Share of Ga replaced by Al as a control parameter for the lattice parameter c of LiGaO2 (P4/mmm)

This section determines which share of Ga replaced by Al brings the lattice parameter c of LiGaO2 (P4/mmm) to 3.7402 Å within 0.0050 Å, using PBEsol in VASP 6.6.1. Calculations are available only at 0, 33.3, 66.7 and 100 %.

The first run, at 0 %, gives 3.8179 Å. A value that is too high at the extreme setting of the range leaves only one direction open. The search continued with 66.7 % and obtained 3.7432 Å. This satisfies the tolerance around the target 3.7402 Å, and the search concludes after two runs.